Among 11 films with (11-20) faces that contain sulfur, a crystal with an ionisation energy of 4.6 eV (tolerance 0.1 eV) was sought. Each candidate was calculated in turn with PBE in GPAW.

Values of band gap for all candidates, taken from previous calculations, were as follows.

```
candidate          crystal structure   film  band gap (eV)
NaLiAl2S4(11-20)                P3m1  7.7 Å            2.4
LiAlS2(11-20)                    R3m  3.8 Å            3.5
Y2Se2S(11-20)                  P-6m2  6.6 Å            0.3
Be2Cd2TeS3(11-20)               P3m1  5.9 Å            1.9
Pb3TeSeS(11-20)                 P3m1  6.6 Å            0.7
MgCdSeS(11-20)                  P3m1  4.2 Å            2.7
CdSnS3(11-20)                    R-3  9.9 Å            1.2
Mg2ZnCdS4(11-20)                P3m1  4.0 Å            3.0
ScAgS2(11-20)                    R3m  3.8 Å            2.0
ZnCd2S3(11-20)                  P3m1  4.1 Å            2.3
Cd2TeS(11-20)                    R3m  8.9 Å            1.4
```

The candidates were ordered using a trend found in earlier results for films with (11-20) faces that contain sulfur: those with a larger band gap mostly had a higher ionisation energy. A first calculation for LiAlS2(11-20) returned 6.4 eV. Too high. The next candidate, Cd2TeS(11-20), had a smaller band gap (1.4 eV) and gave 5.6 eV. With the result too high, the search moved to a smaller band gap: Y2Se2S(11-20) (0.3 eV), which gave 3.7 eV. The last two results, joined by a straight line, indicated a band gap of roughly 0.8 eV. The next candidate was Pb3TeSeS(11-20) (0.7 eV), giving 4.6 eV. The requirement was met, and no further crystals were examined.